### Control of the volume per atom of Zr2Ag (I4/mmm) by the strain along [100] under uniaxial stress

The volume per atom of Zr2Ag (I4/mmm) should reach 21.55 Å³, within 0.01 Å³. The strain along [100] under uniaxial stress needed for this is found from PBE calculations in VASP. Calculations are available only at the following settings: -1, 0, +1 and +2 %.

Starting at 0 %, the value comes out as 21.49 Å³. It is known that stretching a crystal usually gives it more volume. As the value is too low, the search moves to +1 % and obtains 21.55 Å³. The result meets the target of 21.55 Å³ within the tolerance, so no further run is needed. The search took two runs.